Picking from crystals that contain molybdenum a crystal with the right formation energy

I looked for one of 10 crystals that contain molybdenum with a formation energy of −0.59 eV/atom within 0.03 eV/atom, calculating the candidates one by one with PBE in GPAW.

The table below gives the mean nearest-neighbour distance for each candidate, taken from earlier calculations.

| candidate | mean nearest-neighbour distance (Å) |
|---|---|
| ZrHfMo4N6 (R3) | 2.206 |
| MoS3 (ReO3 type) | 2.341 |
| ZrNb3Mo2N6 (P3m1) | 2.211 |
| AlMo3 (Pm-3n) | 2.557 |
| TaNiWMo (F-43m) | 2.710 |
| WMoC (Pna2_1) | 2.103 |
| NbMoTe3 (P2_1/m) | 2.723 |
| HfMo2N3 (P6_3/mmc) | 2.206 |
| VMoO5 (I4mm) | 1.825 |
| Nb2MoB6 (R-3m) | 1.977 |

Among crystals that contain molybdenum, a larger mean nearest-neighbour distance usually goes with a higher formation energy, at least in earlier results. That steered which candidates I picked.

1. I started with AlMo3, which came out at −0.24 eV/atom.
2. With the result too high, I turned to MoS3, which has a smaller mean nearest-neighbour distance (2.341 Å), and obtained −0.01 eV/atom.
3. The value for MoS3 moved away from the target rather than towards it, a sign that the mean nearest-neighbour distance alone doesn't decide things. Being above the target, this pointed towards a smaller mean nearest-neighbour distance, so I took Nb2MoB6 next, with a mean nearest-neighbour distance of 1.977 Å, and got −0.59 eV/atom.

This crystal fits the target, so no further candidates needed checking.